Share of Hf replaced by Zr as a means to set the band gap of Hf3TiO8 (Immm)

For Hf3TiO8 (Immm), the band gap is to reach 4.161 eV, within 0.007 eV. The share of Hf replaced by Zr needed for this is found with HSE06 calculations in VASP 6.6.1. The crystal structures had been relaxed with PBEsol before these calculations. The calculations cover only the settings 0, 33.3, 66.7 and 100 %.

Starting at 66.7 %, the value is 4.183 eV.
The result is too high, but one run cannot show which way to move. A second run at 0 % gives 4.253 eV.
By a linear estimate from the last two runs, the target lies at about 88 %. The next run is at 100 %, the closest setting. It gives 4.147 eV.
The settings 66.7 % and 100 % are neighbours. The target of 4.161 eV lies between their results. Neither result is within the tolerance. The closest is 100 %, with 4.147 eV. A straight line between the two results reaches the target at about 87 %.